For Al3InBi3As (Cm), we look for the biaxial strain in the (001) plane at which the density equals 5.93 g/cm³ within a tolerance of 0.01 g/cm³. The answer is found by running MACE-MPA-0 calculations in MACE at several settings. Because runs are possible only at -2.4, -1.2, 0, +1.2 and +2.4 %, any setting outside this list lies beyond what the data set can address.

The initial run is made at 0 % and gives 5.87 g/cm³. The value so far was too low, and since stretching a crystal usually lowers its density, the search moved to -2.4 %, which gave 5.99 g/cm³. According to a linear estimate based on the last two runs, the target is reached at about -1.2 %. The nearest available setting is -1.2 %, where the result is 5.93 g/cm³. This is within the tolerance of the target, so the search ended here after three runs.